## Crystals that contain indium screened for a target band gap

Which of 12 crystals that contain indium has a band gap of 3.40 eV, to within 0.10 eV? Candidates are calculated one after another with HSE06 in VASP. All structures used here were previously relaxed with PBE.

The following table lists the candidates together with their mean atomic mass, which is already known.

```
candidate      structure  mean atomic mass (u)
InAu2Sb3            P3m1                 145.7
Al3InN4             P3m1                  31.5
Y3Sc4InN8             Pm                  42.1
Al2GaIn3As3P3       P31m                  65.5
ScIn3O6              R-3                  48.5
AlInSbAs             R3m                  84.6
Ga2InSb2As         I-4m2                  95.5
GaIn3P4              R3m                  67.3
InAu7O4             C2/m                 129.8
Al2InBN4              Pm                  29.5
NaInS2              R-3m                  50.5
ScInSiGeO7            P1                  33.9
```

The search is guided by earlier results for crystals that contain indium: in these, a higher mean atomic mass is mostly accompanied by a smaller band gap.

The initial calculation, for InAu2Sb3, returns 0.00 eV. Too low. The search turns to NaInS2, whose mean atomic mass of 50.5 u is lower, and finds 2.78 eV. This lies below the target. With its lower mean atomic mass of 33.9 u, ScInSiGeO7 is calculated next and gives 4.89 eV. The straight line defined by the last two results meets the target at a mean atomic mass of approximately 45.6 u. The next calculation is therefore for ScIn3O6, whose mean atomic mass of 48.5 u is the closest available, and it gives 3.37 eV. The result is within the tolerance, and the search ends with this crystal.